Finding a specified shear modulus among crystals of space group P2/m that contain selenium

Among 9 crystals of space group P2/m that contain selenium, we seek one whose shear modulus equals 19.50 GPa within 0.30 GPa. The shear modulus is computed with PET-MAD-S 1.6 in UPET, for a single candidate per run.

The table below lists the formation energy of each candidate, known from earlier calculations.

| candidate | formation energy (eV/atom) |
|---|---|
| KSc2AgSe4 | -1.534 |
| Ge2Sn4Te3Se3 | -0.215 |
| Pb4Te2SeS | -0.591 |
| MgAlSe2I | -0.885 |
| Pb6Te5Se | -0.546 |
| Cd4Te2SeS | -0.522 |
| Pb4TeSeS2 | -0.630 |
| Pb2SeS | -0.691 |
| Sn4Te2SeS | -0.332 |

For crystals of space group P2/m that contain selenium, earlier results indicate that the shear modulus is mostly higher when the formation energy is higher. The next candidate is chosen with this in mind.

For Cd4Te2SeS, the first candidate, the shear modulus is 26.79 GPa. That is too high, so a crystal with a lower formation energy is next: KSc2AgSe4, with a formation energy of -1.534 eV/atom. It gives 19.70 GPa. The search is complete: this is the crystal we were after, found after two runs.